# Which of the crystals of four elements has the required formation energy

Problem: find one of 10 crystals of four elements with a formation energy of -1.4805 eV/atom, allowing 0.1000 eV/atom. Calculations use PBE in VASP 6.6.1, one candidate at a time. From earlier calculations, the candidates have the following mean nearest-neighbour distance:

\begin{tabular}{lr}
\hline
candidate & mean nearest-neighbour distance (Å) \\
\hline
NiPd2PtGe4 (Pm) & 2.469 \\
Cs2Pb2I3Br3 (Pmm2) & 3.246 \\
BaYAu2O5 (P4/mmm) & 2.257 \\
Sr3Zr2SnO9 (P4/mmm) & 2.239 \\
Pd2W3Si3Ge (Fmm2) & 2.588 \\
SrCaHf2O6 (I-42m) & 2.174 \\
MnCd5Te4Se2 (Cm) & 2.696 \\
LaFeBiO (P4/nmm) & 2.557 \\
LaTaFe4Si4 (C2/m) & 2.366 \\
BaHf2SnO6 (Pmm2) & 2.172 \\
\hline
\end{tabular}

The choice is guided by a trend seen in earlier results for crystals of four elements: a larger mean nearest-neighbour distance mostly comes with a higher formation energy.

For MnCd5Te4Se2, the first candidate, the calculation gives -0.4617 eV/atom. The value exceeds the target, so the choice moves to a smaller mean nearest-neighbour distance. NiPd2PtGe4 (2.469 Å) gives -0.4079 eV/atom. NiPd2PtGe4 does not follow the expected trend, and its result lies further from the target. Factors other than the mean nearest-neighbour distance play a part. We continue. To lower the result, SrCaHf2O6 is tried, with a smaller mean nearest-neighbour distance of 2.174 Å. It gives -3.3812 eV/atom. A linear estimate based on the last two runs points to a mean nearest-neighbour distance of about 2.363 Å. LaTaFe4Si4, at 2.366 Å, is the nearest remaining choice and gives -0.4268 eV/atom. Drawing a straight line through the last two points gives a target mean nearest-neighbour distance of about 2.298 Å. The candidate closest to this is BaYAu2O5, with 2.257 Å. It yields -1.4625 eV/atom. This is the required crystal. The search took five runs.